### Search for a target Debye temperature in a set of crystals of space group Pmm2

Which of 12 crystals of space group Pmm2 has a Debye temperature of 583.4 K, within 20.0 K? The Debye temperature is calculated for one candidate at a time with PET-MAD-S 1.6 in UPET 0.3.1. The table below gives the known mean atomic mass for every candidate.

| candidate | mean atomic mass (u) |
|---|---|
| Mg3CdTe2SeS | 69 |
| ZnCdSeS | 72 |
| AlGaIn2SbAs3 | 84 |
| AlGaBiSb | 107 |
| TiNbN2 | 42 |
| AlGaPN | 35 |
| Ag2AuPd | 130 |
| ZrHf3CN3 | 85 |
| GaBAsP | 47 |
| TiMoN2 | 43 |
| Al4As3P | 45 |
| Zn4TeSe2S | 72 |

Previous calculations on crystals of space group Pmm2 show that a lower Debye temperature is mostly found together with a higher mean atomic mass. The next candidate is chosen with this in mind.

1. The first result, for Al4As3P, is 412.5 K.
2. The value lies below the target. Moving to a lower mean atomic mass, the next choice is AlGaPN (mean atomic mass: 35 u), with the result 572.2 K.

This crystal therefore meets the requirement, and the search concludes after two runs.